The target is a Young's modulus of 68.88 GPa, within 8.00 GPa, among 12 crystals with the Heusler structure. The Young's modulus is obtained for one candidate at a time from PET-MAD-S 1.6 calculations in UPET 0.3.1.

The volume per atom of each candidate is known from earlier calculations and is listed below.

| candidate | volume per atom (Å³) |
|---|---|
| LiIn2Pd | 17.63 |
| Li2AlAg | 15.32 |
| Hf2AlCu | 17.60 |
| TiTaRu2 | 15.26 |
| PtWGe2 | 15.04 |
| Ba2AuP | 30.55 |
| TiNbMo2 | 16.50 |
| NbAgRu2 | 15.07 |
| TaWMo2 | 16.29 |
| Li2AlTl | 17.68 |
| TaAlRu2 | 14.53 |
| LaTlHg2 | 26.09 |

Earlier results for crystals with the Heusler structure show that those with a larger volume per atom mostly have a lower Young's modulus. This guides the choice of candidates. Starting with Li2AlTl, the calculation gives a Young's modulus of 57.30 GPa. As the value falls short of the target, the next candidate is chosen with a smaller volume per atom. This is Hf2AlCu (17.60 Å³), which yields 64.23 GPa. This identifies the crystal sought, after two runs.